# Tuning the band gap of Li2TaNbO6 (R-3): a search over pressure

To find the pressure giving Li2TaNbO6 (R-3) a band gap of 2.942 eV (tolerance 0.006 eV), a series of PBEsol calculations was carried out in Quantum ESPRESSO. Runs can be carried out at 0, 2, 4 and 6 GPa, and nowhere in between.

Starting at 0 GPa, the result is 2.864 eV. With the first result too low at an end of the range, only one side of the settings was left to try. Setting 4 GPa came next and yielded 2.945 eV. The result is within the tolerance, and no further runs are needed. By interpolation, a value of exactly 2.942 eV corresponds to about 3.85 GPa.